At which biaxial strain in the (010) plane does the in-plane stress of Nb2WMoSe8 (Pmm2) come to -1.61 GPa, to within 0.20 GPa? We answer this question with r2SCAN+D3(BJ) calculations in VASP. Only the settings -1, -0.5, +0.5 and +1 % may be used for runs. Intermediate values are not accessible.

Starting at -1 %, we obtain -2.28 GPa.

As the value found so far is too low and more stretching needs more tensile stress, the search continues with -0.5 %. The result at this setting is -1.14 GPa. We conclude that the target of -1.61 GPa cannot be met with the available settings. It falls between the results for -1 % and -0.5 %, neighbours in the list, and both miss the tolerance. The closest result, -1.14 GPa, belongs to -0.5 %. A linear fit between the two points reaches the target at about -0.71 %.